### Locating a target mean nearest-neighbour distance among crystals that contain lead

Among 11 crystals that contain lead, one with a mean nearest-neighbour distance of 2.6033 Å to within 0.0500 Å is sought. Each candidate in turn is calculated with r2SCAN+rVV10 in the unnamed code. For all candidates, the mean atomic mass is known beforehand. It is listed below.

| candidate | mean atomic mass (u) |
|---|---|
| Nb3SnPb2O9 (P-3m1) | 63.7 |
| Ba2Ti3PbO9 (P-3m1) | 51.3 |
| PbTe (rock salt) | 167.4 |
| Li2WPbO6 (P4/m) | 50.1 |
| HfNbPb2O6 (P4/mmm) | 78.2 |
| HgPbS2 (P3m1) | 118.0 |
| SiGePb2N4 (P3m1) | 71.4 |
| Sn2Pb2TeSe2S (P4/mmm) | 121.2 |
| HgSnPb4Te6 (P-3m1) | 159.5 |
| SrZrSnPbO6 (F-43m) | 60.1 |
| PbO (Pbcm) | 111.6 |

Earlier results for crystals that contain lead show that those with a higher mean atomic mass mostly have a larger mean nearest-neighbour distance. This relation guides the choice among the candidates. First, PbTe is calculated. Its mean nearest-neighbour distance comes out as 3.2451 Å. Since the value is too high, PbO is chosen next for its lower mean atomic mass of 111.6 u. It yields 2.2260 Å. A straight line through the last two results puts the target at a mean atomic mass of about 132.3 u. Among the crystals left, Sn2Pb2TeSe2S comes nearest, with 121.2 u, and it gives 2.9981 Å. A linear estimate from the last two results places the target near a mean atomic mass of 116.3 u. The closest remaining candidate is HgPbS2, at 118.0 u, which yields 2.6161 Å. It is thus the crystal that was looked for.